# Searching sheets that contain cadmium for a chosen ionisation energy

Among 9 sheets that contain cadmium, one with an ionisation energy of 7.9 eV, within 0.1 eV, is wanted. The calculations are done with LDA in GPAW 26.7.0, candidate by candidate. The crystal structures were relaxed beforehand with PBE+D3(BJ), a different method from the one used for these calculations. The table below collects the band gap of the candidates, taken from earlier calculations.

| candidate | form | band gap (eV) |
|---|---|---|
| CdPbI4 | single layer | 2.348 |
| MgCdCl4 | 3 layers | 3.783 |
| ZnCd2Cl6 | 2 layers | 3.664 |
| CdPb3O4 | 2 layers | 1.294 |
| ZnCdCl4 | 3 layers | 3.618 |
| CdHgCl4 | single layer | 2.687 |
| CdI2 | 4 layers | 2.285 |
| CdCl2 | parallel, Cl over a deeper Cl | 3.445 |
| TiCdCl6 | 2 layers | 1.875 |

Earlier results for sheets that contain cadmium show that those with a larger band gap mostly have a higher ionisation energy. We use this to guide the choice of the next candidate.

A first calculation for CdCl2 gives 8.1 eV. Too high. The next choice is CdHgCl4, with a smaller band gap of 2.687 eV, and it yields 7.8 eV. With a result this close to 7.9 eV, this crystal is the answer, found after two runs.